We seek the biaxial strain in its plane at which HfVSe4 (single layer) has a mean nearest-neighbour distance of 2.5683 Å, within 0.0010 Å. The calculations use MACE-MPA-0 in MACE. Only the following settings can be computed: 0, +1, +2 and +4 %.

A run at +1 % comes first. It returns 2.5752 Å. The value so far is too high. We know that stretching a crystal usually moves its atoms apart. The next setting is therefore 0 %. It gives 2.5684 Å. This is close enough. The search is complete after two runs.